## Determination of the share of Si replaced by Ge that yields a prescribed lattice parameter c in HfSiS (P4/nmm)

The aim is a lattice parameter c of 7.895 Å for HfSiS (P4/nmm), with a tolerance of 0.003 Å. The required share of Si replaced by Ge is located by a series of PBEsol calculations in VASP. The settings considered here are restricted to 0, 25, 50, 75 and 100 %.

An initial run is made at 100 % and results in 7.856 Å. The first calculation used the setting at one end of the range and gave a value below the target. The search was accordingly restricted to the remaining side, where 50 % yielded 7.882 Å. From a straight line through the two most recent results, the target is expected at about 25 %. The run is made at 25 %, the nearest available setting, and gives 7.895 Å. The result is therefore sufficiently close to the target of 7.895 Å, and no further runs were needed.